Which of 8 crystals of two elements has a density of 5.34 g/cm³, within 0.30 g/cm³? Candidates are calculated one by one, using PET-OMat-S in UPET.

The candidates and their known mean atomic masses are listed below.

```
candidate,structure,mean atomic mass (u)
Fe2Co3,I4/mmm,58
Si2C,Cm,23
Ni3Mo,Pmmn,68
Ni2Cu5,R-3m,62
Mg4N,Pm-3m,22
NbSi2,I4/mmm,50
ReW3,P4/mmm,184
ZnSb2,Pa-3,103
```

Earlier results for crystals of two elements show that those with a higher mean atomic mass mostly have a higher density. This guides the choice of candidates. First candidate: Si2C, giving a density of 2.88 g/cm³. Next comes NbSi2, chosen for its higher mean atomic mass of 50 u because the last result was too low, and it yields 5.55 g/cm³. That identifies the crystal sought. The search is complete after two runs.